Calculations with PBEsol, run in the unnamed code, can tell us at which pressure the maximum zone-centre phonon frequency without LO shift of Ti4CN3 (Pm-3m) comes to 654 cm⁻¹, within a tolerance of 2 cm⁻¹. It helps to keep in mind that the calculations cover just 0, 2.5, 5, 7.5 and 10 GPa, and nothing beyond these settings.

Starting at 5 GPa, the calculation returns 639 cm⁻¹.

That is too low, and a single run does not show which way to move, so a second run is made at 0 GPa. It gives 624 cm⁻¹.

Following a straight line through the latest two runs leads to roughly 10.0 GPa. At 10 GPa, the closest setting, the value is 654 cm⁻¹.

The value now falls within the accepted range around the target, so the search is complete after three runs.